Finding the biaxial strain in the (001) plane that gives HfTiPb2O6 (Fm-3m) a chosen volume per atom

The aim is to find the biaxial strain in the (001) plane at which the volume per atom of HfTiPb2O6 (Fm-3m) reaches 13.77 Å³, within 0.03 Å³. Calculations with MACE-MPA-0 in MACE 0.3.16 answer this. Runs could be carried out at -1, 0, +1 and +2 % and at no other setting.

The first run, at 0 %, gives 13.42 Å³. The last result was too low. The correction follows from the fact that stretching a crystal usually gives it more volume. The next run was made at +2 %. This gave 13.76 Å³. This value is within the tolerance. The search ends after two runs.